### A search over pressure for a target lattice parameter b of Ba2LaTaO6 (C2/m)

We determine the pressure for which the lattice parameter b of Ba2LaTaO6 (C2/m) equals 6.042 Å within 0.008 Å, and we do so by running HSE06 calculations in the unnamed code. We can only run the calculations at 0, 2.5, 5 and 10 GPa.

The first run, at 5 GPa, gives 6.004 Å. So far the result is too low. We know that pressure usually shortens the lattice parameters. This points to 0 GPa, which yields 6.088 Å.

A straight line through the last two runs reaches the target at about 2.7 GPa. The nearest available setting is 2.5 GPa, which gives 6.045 Å. This lies within the tolerance of the target, so the search ends after three runs.